This entry finds the share of Ga replaced by Al at which the volume per atom of GaInN2 (Cm) reaches 12.827 Å³, within 0.030 Å³. Calculations with PBEsol in VASP supply each value. Only the settings 0, 33.3, 66.7 and 100 % are available for this search.

Starting at 33.3 %, the calculation gives 13.162 Å³. That exceeds the target. To learn which way to go, a second run at 100 % follows and returns 12.813 Å³. The value falls within the tolerance of the target, which ends the search.